Searching among crystals of four elements for a crystal with a chosen formation energy

Which of 13 crystals of four elements has a formation energy of -2.4228 eV/atom, to within 0.1000 eV/atom? The formation energy is calculated for one candidate after another with r2SCAN in VASP. For all candidates the mean atomic mass is known in advance, as the table shows.

```
candidate    structure  mean atomic mass (u)
CuAu3Sn2Sb2       P2/m                 141.9
SrAl2GaSi        P-3m1                  47.9
LuAl2GaO6       P4/mmm                  39.5
CaHClO          P6_3mc                  23.1
Zn2PbTe2Se        Imm2                 112.0
Mg2ZnCd2O5          Cm                  41.9
ZrHfSiGe          Pmm2                  92.6
Hf2InCuO6           R3                  63.1
AlInAg2Te4         I-4                 108.5
Sr2CaRuO6         I4/m                  41.2
LiVPO5            Pnma                  21.1
LaY5Ta2O14        C2/m                  53.2
BeAg2SnS4        I-42m                  59.0
```

The choice of candidates draws on earlier results for crystals of four elements, in which those with a higher mean atomic mass mostly show a higher formation energy. For the first candidate, LuAl2GaO6, the formation energy comes out at -2.5952 eV/atom. The value lies below the target. A candidate with a higher mean atomic mass is needed. Mg2ZnCd2O5, at 41.9 u, gives -1.9512 eV/atom. Since the result is above the target, Sr2CaRuO6 is chosen next for its lower mean atomic mass of 41.2 u. Its result is -2.4389 eV/atom. With this result the crystal that was looked for has been found.